For Al3Ga2InAs6 (Cm), the volume per atom is to be brought to 23.7 Å³ within 0.1 Å³ by choosing the share of As replaced by P. Runs use PBEsol in VASP 6.6.1. No setting other than 0, 33.3, 50, 75 and 100 % can be run.

A first run is made at 100 %. It gives 21.1 Å³. Since the first run sat at the edge of the available settings and its value was too low, the remaining settings all lie on one side. Of these, 75 % is tried next and gives 21.7 Å³. Still short of the target, so the search continues in the same direction to 33.3 %, giving 22.8 Å³. Closer, but not there yet. Going on to 0 % gives 23.7 Å³. This is close enough, and the search ends.